# Selecting a candidate by maximum zone-centre phonon frequency without LO shift from crystals of space group P3m1

Target: a maximum zone-centre phonon frequency without LO shift of 1162.62 cm⁻¹, within 20.00 cm⁻¹, among 11 crystals of space group P3m1. Each candidate is calculated in turn with PBE in the unnamed code. Each candidate's mean atomic mass is available beforehand, as listed here.

```
candidate   mean atomic mass (u)
CsAu3SbCl                    147
CsAu3AsCl                    139
TaW2MoN4                      88
GeSn2Te2Se                   107
MgSnN2                        43
CsAu3PCl                     132
SiPb3Se                      146
Si2SnPb5                     151
SrCeO3                        55
InB3N4                        25
GaIn2Sb2P                     96
```

Guided by earlier results for crystals of space group P3m1, where a higher mean atomic mass mostly came with a lower maximum zone-centre phonon frequency without LO shift, the search picks candidates accordingly.

A first calculation for MgSnN2 returns 642.90 cm⁻¹. Too low. Moving to a lower mean atomic mass, the next candidate is InB3N4 (25 u), which gives 1176.32 cm⁻¹. That matches the target of 1162.62 cm⁻¹, and the search ends after two runs.